The search covers 11 crystals of three elements and seeks a refractive index at 589 nm of 2.72, within 0.05. The refractive index at 589 nm of each candidate is calculated separately with PBEsol in GPAW 26.7.0. For each candidate, the minimum direct gap is known from earlier calculations and is given below.

```
candidate         structure  minimum direct gap (eV)
SiC2N4                Pn-3m                      4.2
BeGeP2                I-42d                      1.1
KNbO3                   R3m                      3.2
GaCuSe2               I-42d                      0.1
NaCdF3     cubic perovskite                      4.5
LaAlO3     cubic perovskite                      3.5
CaAg2S2               P-3m1                      0.8
GeSiO3     cubic perovskite                      2.4
Bi2TeO6                Cmce                      1.3
AlAgO2                 R-3m                      2.8
LaYO3      cubic perovskite                      2.1
```

Among crystals of three elements, a larger minimum direct gap mostly goes with a smaller value of refractive index at 589 nm, according to earlier results. The search makes use of this.

The first candidate is GaCuSe2, with a refractive index at 589 nm of 3.11. The result lies above the target. The search therefore moves to BeGeP2, whose minimum direct gap is larger at 1.1 eV, and obtains 4.01. Contrary to the rule of thumb, BeGeP2 lies further from the target than the previous candidate. Other factors besides the minimum direct gap evidently matter, and the search goes on. To bring the value down, the next candidate is LaAlO3, with a larger minimum direct gap of 3.5 eV. Its result is 2.27. The last two results, joined by a straight line, point to a minimum direct gap of about 2.9 eV. AlAgO2, with 2.8 eV, is the closest remaining candidate and gives 2.72. This crystal matches the target 2.72, so the search stops here after four runs.